Which of these 14 crystals that contain vanadium has a shear modulus of 48.81 GPa, within 5.00 GPa? The shear modulus is calculated with MACE-MPA-0 in MACE 0.3.16, one candidate at a time.

The table below lists the volume per atom of each candidate, as found in earlier calculations.

```
candidate  structure  volume per atom (Å³)
VMo2N3        Cmc2_1                 9.650
VMnB2           Amm2                 8.575
Nb4VSi        P4/mcc                16.888
VNiAs2        Pmn2_1                14.935
TiVO4         P2_1/m                16.964
V6FeGe          Pm-3                12.724
Ta2Nb2VC5        R3m                10.904
NbVBC            R3m                10.617
Li3V2SbO6       C2/m                10.663
VSi4C5          Imm2                10.819
V3InN4         Pm-3m                10.238
NbVC            P3m1                12.587
VH2         fluorite                 6.228
HfTiVN3         P3m1                10.000
```

Since earlier results for crystals that contain vanadium show a larger volume per atom mostly going with a lower shear modulus, the search follows that pattern when choosing candidates. The search begins with VMo2N3, at 155.94 GPa. Too high. We move to a larger volume per atom and try VNiAs2 (14.935 Å³), which gives 59.58 GPa. The result is above the target, so the next candidate should have a larger volume per atom. Nb4VSi, with 16.888 Å³, comes out at 45.62 GPa. Nb4VSi meets the target with 45.62 GPa, after three runs.